From a pool of 12 crystals that contain oxygen, one candidate at a time is calculated with rev-vdW-DF2 in VASP, with the goal of finding a minimum direct gap of 1.06 eV to within 0.10 eV. Structural relaxation was carried out beforehand at the PBEsol level.

The table below lists the previously known mean atomic mass of each candidate.

| candidate | structure | mean atomic mass (u) |
|---|---|---|
| HfTiO4 | P2_12_12 | 48 |
| Ta3NbO10 | Amm2 | 57 |
| ZrSiO4 | C2/m | 31 |
| Li2H6SeSO10 | P1 | 15 |
| Si2GeO6 | C2 | 25 |
| MgZnO2 | P3m1 | 30 |
| MgZnO2 | R-3m | 30 |
| CsCuO | Cmcm | 71 |
| TaAlO4 | C2/c | 45 |
| ZnSiO3 | R-3 | 28 |
| VZn2BO6 | R3 | 29 |
| Ga2O3 | R-3c | 37 |

Among crystals that contain oxygen, previous calculations show that a higher mean atomic mass generally accompanies a smaller minimum direct gap. The selection is informed by this correlation. VZn2BO6 is calculated first and gives 2.63 eV. With the value too high, a higher mean atomic mass is sought, and HfTiO4 (48 u) is selected. It returns 2.69 eV. The result for HfTiO4 moved away from the target, contrary to the rule of thumb, indicating that the mean atomic mass alone does not determine the outcome. The search therefore continues. Since the result lies above the target, the next candidate should have a higher mean atomic mass. The choice is CsCuO (71 u), giving 1.11 eV. The target is reproduced within the tolerance, and this crystal is accordingly selected.